# Search across crystals with the fluorite structure for a given elastic constant C12

This workflow searches 13 crystals with the fluorite structure for an elastic constant C12 of 72.31 GPa, accepting results within 3.00 GPa. Each candidate is calculated in turn with PBE in VASP.

Earlier calculations give the following values of formation energy for the candidates.

```
candidate,formation energy (eV/atom)
NiCu2,0.43
HfO2,-3.48
SiGe2,0.39
SrCl2,-2.52
SrF2,-3.94
CdF2,-2.18
BaF2,-3.87
MgF2,-3.39
PbF2,-2.39
CoCu2,0.66
PtSn2,-0.44
CaF2,-3.93
AuBi2,-0.06
```

Earlier results for crystals with the fluorite structure show that those with a higher formation energy mostly have a higher elastic constant C12, and this guides the choice of the next candidate.

The first candidate is SrF2, with a calculated elastic constant C12 of 40.25 GPa. Since the value is too low, CdF2 is tried next because of its higher formation energy of −2.18 eV/atom. Its result is 60.22 GPa. As the value falls short of the target, a crystal with a higher formation energy is chosen next. This is PtSn2, at −0.44 eV/atom, and the result is 70.63 GPa. As this falls within the tolerance, the search ends with this crystal after three runs.